# Finding a crystal with a chosen formation energy among crystals that contain niobium

Which of 15 crystals that contain niobium has a formation energy of -0.621 eV/atom, within 0.100 eV/atom? To find out, I calculated the formation energy with HSE06 in the unnamed plane-wave code for one candidate after another. For all candidates the mean atomic mass was known beforehand, as listed here.

```
candidate,structure,mean atomic mass (u)
TaNb2Mo3,P4/mmm,109.10
LuNbO4,I4_1/a,55.31
Nb3V3CoRh,R3,74.17
HfNbV2N4,P4/mmm,53.66
TaNbAl10Pt4,Cmmm,82.75
NbMo2,cubic Laves,94.94
NbV5C3,P31m,42.63
LiNbO3,R3c,29.57
TiNbMo2,F-43m,83.17
NbMoSi4,C2/m,50.20
TaNb3,Fm-3m,114.92
TiNbAl4,Amm2,41.45
Ta3NbSi2,Fmm2,115.32
Ti5NbC3,P31m,40.92
Nb2Mo3,I4/mmm,94.73
```

For crystals that contain niobium, the earlier data suggest a pattern: the mean atomic mass and the formation energy mostly rise together. So when I needed a higher formation energy, I looked at candidates with a higher mean atomic mass.

1. I started with LiNbO3, whose formation energy came out as -2.659 eV/atom.
2. To bring the value up, I turned to a crystal with a higher mean atomic mass. That was NbMo2, at 94.94 u, which gave 0.099 eV/atom.
3. A straight line through the last two results puts the target at a mean atomic mass of about 77.87 u. Of the candidates left, Nb3V3CoRh comes nearest with 74.17 u, and it gave -0.141 eV/atom.
4. The last two results place the target at a mean atomic mass of about 32.63 u on a straight line. Nearest among the remaining crystals is Ti5NbC3 (40.92 u), which gave -0.738 eV/atom.
5. From a linear estimate through the last two results, the target lies near a mean atomic mass of 47.44 u. The closest remaining candidate is NbMoSi4, at 50.20 u. It gave -0.515 eV/atom.
6. A linear estimate from the last two results points to a mean atomic mass of about 45.79 u. Among those left, NbV5C3 with 42.63 u comes closest, and its result was -0.606 eV/atom.

The value is close enough to -0.621 eV/atom, so this crystal is the one I wanted, found after six runs.